This section describes a search over 11 crystals of space group P2_1. The target is a density of 7.0 g/cm³, with a tolerance of 0.2 g/cm³, and each density is computed with MACE-MPA-0 in MACE 0.3.16, one candidate at a time. Below are the candidates together with their known mean atomic mass.

| candidate | mean atomic mass (u) |
|---|---|
| CrAlCoSb | 64.92 |
| ZrHfTeSO2 | 76.90 |
| CrFeSiGe | 52.14 |
| CsPH2O4 | 28.74 |
| CsAsH2O4 | 34.23 |
| ScTaO4 | 48.32 |
| Ni2SiGe | 54.53 |
| CoNiSi2 | 43.45 |
| InNi2Sb | 88.49 |
| PdPtSiGe | 100.55 |
| Al2NiPt | 76.93 |

Earlier results for crystals of space group P2_1 show that those with a higher mean atomic mass mostly also have a higher density. We used this to guide the choice of candidates. The first candidate is Ni2SiGe, and its density comes out as 7.5 g/cm³. To bring the value down, we take ScTaO4, which has a lower mean atomic mass (48.32 u). This gives 7.2 g/cm³. This crystal is the one the search was after. Finding it took two runs in total.